The aim here is a volume per atom of 23.73 Å³ for SiGe5 (Imm2), accurate to 0.02 Å³, and the setting to vary is the biaxial strain in the (001) plane. All runs use optB88-vdW in VASP. The calculations are limited to a fixed set of settings, namely -0.5, 0, +0.5 and +1 %, and no values in between are available.

Starting at 0 %, we find 23.59 Å³.

The value so far is too low. Since stretching a crystal usually gives it more volume, the next setting should lie on the side this indicates, and so we take +1 %, which gives 23.88 Å³.

From a linear estimate based on the last two runs, the target should lie near +0.48 %. The run at +0.5 %, as close as the settings allow, gives 23.73 Å³.

That meets the tolerance, and we can stop after three runs.

The following table gathers the runs from the preceding steps, kept in their original order.

| strain (%) | volume per atom (Å³) |
|---|---|
| 0 | 23.59 |
| 1 | 23.88 |
| 0.5 | 23.73 |